Finding the strain along [1-100] under uniaxial stress at which MoN (NiAs type) reaches the wanted volume per atom

Goal: the strain along [1-100] under uniaxial stress at which the volume per atom of MoN (NiAs type) reaches 9.57 Å³, within 0.01 Å³. Calculations with PET-OMAD-S in UPET 0.3.1 answer this. Runs are possible only at -4.5, -3, -1.5 and 0 %.

Run 1 at 0 % gives 9.78 Å³.

It is known that stretching a crystal usually gives it more volume. With the value too high, the next setting is -1.5 %, and it gives 9.71 Å³.

A straight line through the last two results meets the target at about -4.5 %, so we run at the nearest available setting, -4.5 %, and get 9.57 Å³.

With 9.57 Å³ at -4.5 %, the target is met after three runs.